The aim is to find the biaxial strain in its plane at which the mean nearest-neighbour distance of MoSeS (single layer) reaches 2.473 Å, within 0.001 Å. This is determined by calculations with MACE-MPA-0 in MACE. Results may be obtained at -1, 0, +1 and +2 %, but not at intermediate or other settings.

The first run, at -1 %, gives 2.454 Å. At this stage the result was too low. It is known that stretching a crystal usually moves its atoms apart. Accordingly, the search moved to 0 %, where the calculated value was 2.461 Å. The straight line through the two most recent points crosses the target at about +1.7 %. A run at +2 %, the nearest available setting, gives 2.474 Å. With 2.474 Å at +2 %, the target is met after three runs.